Using the unnamed code and PBEsol, we look for the biaxial strain in the (010) plane at which the calculated maximum zone-centre phonon frequency without LO shift of Al3GaO6 (Cm) equals 854.9 cm⁻¹, allowing a deviation of 4.0 cm⁻¹. You are limited to the settings -4.5, -3, -1.5 and 0 %, and no runs can be made at values in between.

We begin with a run at 0 %, which gives 796.3 cm⁻¹. Run one took an extreme setting and fell short. Settings on one side are all that is left. Trying −1.5 % gives 824.6 cm⁻¹. The linear estimate based on the last two runs is about −3.1 %. Since −3 % is the nearest setting we have, we run there and find 852.2 cm⁻¹. This lies within the tolerance of the target, so the search ends here.

The table below lists every run described above, in the order in which it was carried out.

| strain (%) | max. phonon at Γ, no LO shift (cm⁻¹) |
|---|---|
| 0 | 796.3 |
| −1.5 | 824.6 |
| −3 | 852.2 |